Take 10 crystals of three elements. We're looking for an elastic constant C33 of 120 GPa, to within 10 GPa. We compute one candidate at a time, with PBEsol in VASP.

We already know the mean nearest-neighbour distance of each candidate from earlier calculations. Here they are.

```json
[
  {"candidate": "Rb4HCl3", "structure": "P4/mmm", "mean nearest-neighbour distance (Å)": 3.1593},
  {"candidate": "ZnBeTe2", "structure": "P3m1", "mean nearest-neighbour distance (Å)": 2.4871},
  {"candidate": "Ru2WMo", "structure": "P4/mmm", "mean nearest-neighbour distance (Å)": 2.7227},
  {"candidate": "KInSe2", "structure": "I4/mcm", "mean nearest-neighbour distance (Å)": 2.8233},
  {"candidate": "GaCuSe2", "structure": "I-42d", "mean nearest-neighbour distance (Å)": 2.3969},
  {"candidate": "BaTe2S", "structure": "P-42_1m", "mean nearest-neighbour distance (Å)": 2.7276},
  {"candidate": "Zn2CdS3", "structure": "P3m1", "mean nearest-neighbour distance (Å)": 2.3485},
  {"candidate": "CoNiPt", "structure": "I4mm", "mean nearest-neighbour distance (Å)": 2.4936},
  {"candidate": "Al2GaN3", "structure": "I-4m2", "mean nearest-neighbour distance (Å)": 1.9033},
  {"candidate": "KScTe2", "structure": "R-3m", "mean nearest-neighbour distance (Å)": 3.0583}
]
```

For crystals of three elements, a larger mean nearest-neighbour distance mostly goes with a lower elastic constant C33. That is what earlier results show. So it guides our choice.

For KScTe2, the elastic constant C33 is 56 GPa. That's our starting point.

The value is too low, so we move to a smaller mean nearest-neighbour distance. We take KInSe2 (2.8233 Å) and get 76 GPa.

Draw a straight line through the last two results. Target at a mean nearest-neighbour distance of about 2.3063 Å. So we take Zn2CdS3, whose mean nearest-neighbour distance is 2.3485 Å. That gives 132 GPa.

Linear estimate: a mean nearest-neighbour distance of about 2.4502 Å. Closest remaining: ZnBeTe2, at 2.4871 Å. Value: 120 GPa.

That matches 120 GPa. This is the one. It took four runs.